The question here is which of 12 crystals that contain gallium has a density of 17.8 g/cm³, to within 0.2 g/cm³. We calculate the density for one candidate at a time with r2SCAN+SOC in the unnamed code. For every candidate, the mean atomic mass is known in advance and is listed below.

```
candidate	mean atomic mass (u)
TiGa2 (I4/mmm)	62.44
Sc2GaC (P6_3/mmc)	42.91
Sc3GaN4 (Cmmm)	32.58
YGa2N3 (P2_1/m)	45.06
Ga3In2As5 (C2)	81.34
Ti2GaMo (P4/mmm)	65.35
GaRe3 (Pm-3n)	157.09
GaMo3 (Pm-3n)	89.39
ScGa2Ru (Heusler)	71.37
CaLiGa (P-6m2)	38.91
Ga3BSb3N (Cm)	74.91
Al3Ga5N8 (P3m1)	33.85
```

The choice is guided by earlier results for crystals that contain gallium, in which candidates with a higher mean atomic mass mostly have a higher density.

The search begins with GaMo3, giving 9.9 g/cm³. This is below the target, so we move to a crystal with a higher mean atomic mass, namely GaRe3 (157.09 u), which gives 17.9 g/cm³. This is the crystal we were looking for, so the search ends here.